We are looking for a crystal with a minimum direct gap of 1.819 eV, give or take 0.100 eV, among 11 crystals of space group R-3. Each candidate is calculated in turn with TPSS, using VASP. Before these calculations, all structures were relaxed with PBEsol.

The mean atomic mass is available for all the candidates, as follows.

```
candidate   mean atomic mass (u)
NaNbO3                        33
MgTiO3                        24
CaTi4P6O24                    23
Li2NbVO6                      25
BaNi2P2O8                     34
BaNi2Sb2O8                    48
Li2NbBiO6                     41
SnSiO3                        39
BaNi2As2O8                    41
AlCoO3                        27
CaMgC2O6                      18
```

For crystals of space group R-3, earlier data show a smaller minimum direct gap mostly accompanying a higher mean atomic mass. That trend informs which candidate comes next.

The first candidate is BaNi2Sb2O8, and its minimum direct gap comes out as 0.520 eV. Too low. Moving to a lower mean atomic mass, we try SnSiO3 (39 u), which gives 3.239 eV. As the result is above the target, the next candidate should have a higher mean atomic mass. Li2NbBiO6, at 41 u, comes out at 1.879 eV. This crystal meets the target of 1.819 eV, so no further candidates need checking.